Among 12 point defects in crystals that contain sulfur, a crystal with a change in volume per atom of 2.5 %, within 0.4 %, is sought. Calculations with PBEsol in ABINIT 10.8.3 are carried out for one candidate after another.

Earlier calculations provide the distance to the site's neighbours of every candidate. The values are shown below.

| candidate | crystal structure | defect | mean distance to neighbours (Å) |
|---|---|---|---|
| MgPbSeS | P-6m2 | 25% Al, +1.6% biaxial strain in the (0001) plane | 2.725 |
| ScS | Immm | 25% Zr, −0.75% biaxial strain in the (110) plane | 2.581 |
| Ti2GaTlS6 | Pmm2 | 8.33% As | 2.433 |
| BeS | zinc blende | 6.25% As | 2.192 |
| Cd2Hg4Te3S3 | P3m1 | 25% Ga | 2.523 |
| Cd3HgSeS3 | P3m1 | 16.7% In | 2.664 |
| KMo3S3 | P6_3/m | W-doped, cell of 28 atoms | 2.607 |
| PdSeS | P2_1/c | 25% Ir | 2.360 |
| PtS | P4_2/mmc | Sb-doped, cell of 32 atoms | 2.601 |
| BaAg2S2 | C2/m | 25% As, −3% biaxial strain in the (10-10) plane | 2.585 |
| SiSeS | P1 | 25% P | 2.244 |
| ZnS | P6_3mc | 25% Sb | 2.772 |

In the earlier results for point defects in crystals that contain sulfur, the change in volume per atom was mostly larger for crystals whose distance to the site's neighbours is larger. This trend guided the order in which candidates were examined. The search begins with BaAg2S2 with 25% As, which gives 1.7 %. A crystal with a larger distance to the site's neighbours is required, as the last value is too low. Sb-doped PtS, whose distance to the site's neighbours is 2.601 Å, yields 2.3 %. The target 2.5 % is thereby met, so this crystal was taken as the one looked for.